Finding the share of Nb replaced by Mo that gives NbB2 (P6/mmm) the wanted lattice parameter a

Problem: at which share of Nb replaced by Mo does the lattice parameter a of NbB2 (P6/mmm) reach 3.028 Å, to within 0.004 Å? We answer this with PBE calculations in GPAW 26.7.0. Keep in mind that calculations are available only at 0, 33.3, 66.7 and 100 %, so the answer has to be one of these settings.

We start at 66.7 % and obtain 3.066 Å. Too high. To learn which direction helps, we make a second run at 100 % and obtain 3.027 Å. This is within the tolerance, so the search stops here. An interpolation between the calculated points puts the exact value of 3.028 Å at roughly 99.1 %.